**Screening crystals that contain phosphorus by maximum atomic spin moment**

Of 12 crystals that contain phosphorus, one is sought whose maximum atomic spin moment is 6.95 μB, within 0.20 μB. Runs use PBE+U in VASP, one candidate after another.

Each candidate has a known volume per atom from earlier calculations. They are as follows.

```
candidate           volume per atom (Å³)
Gd2Ni7P4 (Pmn2_1)                   13.5
Mn3CrP4O16 (Pm)                     11.9
EuPd3P (P4/nmm)                     18.8
Ni2P3O10 (P2_1/m)                   11.7
Cr2CdP2O10 (Fddd)                   11.1
Co3P2O8 (P2_1/c)                    12.7
V3CuP4O16 (Pm)                      12.2
Ni6BiPO12 (F-43m)                   10.7
LiVP2O7 (P2_1)                      12.4
Gd2Pt7SiP3 (I-4m2)                  17.2
Na2NiP2O7 (C2/c)                    13.4
VCo2P2O9 (I4cm)                     13.4
```

For crystals that contain phosphorus, earlier results link a larger volume per atom with a larger maximum atomic spin moment in most cases. That trend steers the choice of candidate.

Starting with Ni6BiPO12, the result is 1.67 μB.

That is too low, so next comes a crystal with a larger volume per atom: Gd2Pt7SiP3, at 17.2 Å³. It gives 6.89 μB.

This crystal is the one sought. The search is complete after two runs.